For TiCoGe (P31m), the share of Ge replaced by Si is sought at which the density equals 6.2 g/cm³ to within 0.1 g/cm³. The runs use PBE in the unnamed code. Calculations can be done at 0, 33.3, 66.7 and 100 % and at no other setting.

At 0 %, the first run gives 7.2 g/cm³.

A value that is too high at the outermost setting leaves a single direction open. The search therefore continues with 33.3 % and obtains 6.7 g/cm³.

By a linear estimate from the last two runs, the target lies at about 67 %. The next run is at 66.7 %, the nearest available setting, and gives 6.3 g/cm³.

With this value the target of 6.2 g/cm³ is met, and no further run is needed.